The density of Ta3VO10 (Pm) as a function of biaxial strain in the (001) plane

The goal is a density of 6.57 g/cm³ for Ta3VO10 (Pm), with a tolerance of 0.01 g/cm³. We vary the biaxial strain in the (001) plane and calculate each case with PBEsol in VASP. The choice is restricted. Runs are possible at -1.6, -0.8, 0 and +1.6 %, and not at values in between.

The first run, at 0 %, gives 6.70 g/cm³. Here the result is too high. Since stretching a crystal usually lowers its density, we can tell where to look rather than guess. The next run uses +1.6 %, and it yields 6.57 g/cm³. The result lies within the tolerance, so no further runs are needed.